Target: formation energy of -0.66 eV/atom (tolerance 0.10 eV/atom). Candidates: 13 crystals that contain aluminium. Method: PBEsol, Quantum ESPRESSO, one candidate per run. The table lists the volume per atom of every candidate, taken from earlier calculations.

| candidate | structure | volume per atom (Å³) |
|---|---|---|
| LiZnAl | P4mm | 16.53 |
| TaAlSe4 | I4_1md | 22.80 |
| Al2CO | P-6m2 | 10.51 |
| Al2Ga2Sb3As | P-4m2 | 27.29 |
| ScAl2InN4 | P4mm | 10.27 |
| LaTiAlGeO6 | F-43m | 10.98 |
| Al3Ga3PN5 | Cm | 12.26 |
| TiAlRu2 | Heusler | 13.66 |
| KAlAgF5 | Pmmm | 15.03 |
| AlCuPt | half-Heusler | 15.31 |
| YSc4Al2N7 | Cm | 10.90 |
| Al2GaSbP2 | I-4m2 | 22.92 |
| Al2GaBi2P | Imm2 | 27.48 |

Trend used for selection, valid for crystals that contain aluminium: a larger volume per atom usually goes with a higher formation energy, according to earlier results.

The search starts with LiZnAl, which gives 0.01 eV/atom.

Too high. Next candidate with a smaller volume per atom: Al3Ga3PN5 (12.26 Å³), result -0.78 eV/atom.

Fitting a straight line to the last two points gives a volume per atom of about 12.91 Å³. TiAlRu2, at 13.66 Å³, is the nearest match left. It yields -0.73 eV/atom.

This crystal fits the search, which ends after three runs.